### Following the band gap of Si2CO6 (C2) as the pressure changes, up to the target value

We want the pressure at which Si2CO6 (C2) has a band gap of 6.315 eV, give or take 0.020 eV. To find it we run LDA calculations with ABINIT 10.8.3. We're limited here, because the only settings available for a run are 0, 2, 4, 6 and 8 GPa.

First we try 2 GPa. That gives 6.423 eV.

We're too high, and we need a second point to see the trend, so we run at 0 GPa. The result is 6.312 eV.

That is close enough, and with two runs made the search is finished.